This section locates the biaxial strain in the (001) plane at which the calculated density of MgF2 (rutile) equals 2.99 g/cm³, within 0.01 g/cm³. All runs use PBE in VASP. Calculations are available only at -1.6, -0.8, 0, +0.8 and +1.6 %.

We start at 0 % and obtain 3.06 g/cm³. +0.8 % is chosen next because the value is too high and stretching a crystal usually lowers its density. This run gives 3.02 g/cm³.

Drawing a straight line through the last two results points to about +1.40 %. The run at +1.6 %, closest to this, gives 2.99 g/cm³. This lies within the tolerance, and the search ends after three runs.